Goal: find the strain along [010] under uniaxial stress at which ScAlGaInO6 (Cm) has a density of 5.232 g/cm³, give or take 0.006 g/cm³. Method: PBEsol in Quantum ESPRESSO 7.5. Calculations were possible at -1.5, 0, +1.5 and +3 %, and at no other settings.

First run at 0 %: 5.186 g/cm³.

The value so far is too low. Since stretching a crystal usually lowers its density, the next run goes to -1.5 %, which gives 5.229 g/cm³.

This one is inside the tolerance, and the search ends with two runs.